# Finding the pressure that gives C (diamond) a chosen isotopically pure lattice thermal conductivity at 300 K

The goal is to find the pressure that gives C (diamond) an isotopically pure lattice thermal conductivity at 300 K of 3580.59 W/(m K), within 20.00 W/(m K). Calculations with PBEsol in VASP are used for this. Runs are possible only at the following settings: 0, 4, 8, 12 and 16 GPa.

A first run is made at 0 GPa. It gives 3233.71 W/(m K). The first result, taken at the outermost setting, was under the target. The search can only move one way from there, so 8 GPa followed, giving 3473.51 W/(m K). A straight line through the last two runs reaches the target at about 11.6 GPa. The nearest available setting is 12 GPa. It gives 3591.32 W/(m K). This result is within the tolerance of the target. The search ends here.